At which shear strain between [100] and [010] does Ga3AlAs4 (Amm2) reach a band gap of 1.144 eV, within 0.010 eV? We answer this with GLLB-SC calculations in GPAW 26.7.0. Before these calculations, the crystal structures were relaxed with PBEsol. The available settings are 0, +2.25, +4.5 and +6.75 %, and runs are limited to these.

Starting at 0 %, the calculation yields 1.230 eV.

Because the first run already sat at one end of the range and came out too high, the search can only move to one side. With +2.25 %, the result is 1.146 eV. Since this falls within the tolerance, no further run is needed.